## A target band gap among crystals that contain aluminium

This section describes a search over 15 crystals that contain aluminium. The target is a band gap of 1.15 eV, with a tolerance of 0.20 eV, and each band gap is computed with revPBE+D3(BJ) in CP2K, one candidate at a time. Before these calculations, the structures were relaxed with a different method, PBE. The mean atomic mass is known beforehand for all candidates and is given in the following table.

| candidate | mean atomic mass (u) |
|---|---|
| Al5As2PN2 (R3m) | 34.37 |
| AlGa2BAs4 (Pm) | 59.62 |
| LaAl2BiO6 (R32) | 49.78 |
| Al2GaIn2P5 (R3m) | 50.82 |
| AlPO4 (P3_121) | 20.33 |
| AlInCdO4 (Imma) | 45.46 |
| AlGaIn2N4 (Cm) | 47.80 |
| Al3GaO6 (R-3) | 24.67 |
| AlGa2InSb4 (P-4m2) | 96.04 |
| Al3GaO6 (R32) | 24.67 |
| Al2AsP (R3m) | 39.96 |
| AlCuS2 (I-42d) | 38.66 |
| AlIn2SbAs2 (Imm2) | 88.04 |
| AlGaIn3Sb5 (Cm) | 105.00 |
| Al3AsP2O12 (C2) | 22.77 |

In crystals that contain aluminium, as earlier results show, the band gap mostly decreases as the mean atomic mass becomes higher. This served as our guide in the search.

Our first candidate, AlGa2BAs4, gives a band gap of 0.51 eV.

To bring the value up, we take Al2GaIn2P5, which has a lower mean atomic mass (50.82 u). This gives 1.02 eV.

Since this crystal meets the target, we stop here.